Here it is shown how the biaxial strain in the (0001) plane can be found at which the minimum direct gap of YScGaN3 (P3m1) equals 3.230 eV to within 0.010 eV. Each run is a calculation with GLLB-SC in GPAW. The structures were not relaxed in these calculations. They had already been relaxed with PBE. It should be kept in mind that runs are possible at -3, -2, -1 and 0 % and at no other settings.

A value of 3.020 eV is found in the first run, which is made at -3 %. A value that is too low was found at the first setting, which lies at the edge of the available range. All remaining candidates are on one side of it. -2 % is therefore chosen, and the result is 3.147 eV. From the last two runs, a straight line gives about -1.3 % for the target. The closest available setting, -1 %, is chosen, and 3.229 eV is found. The result is close enough to the target, 3.230 eV, and no further runs are needed. In total, three runs were made.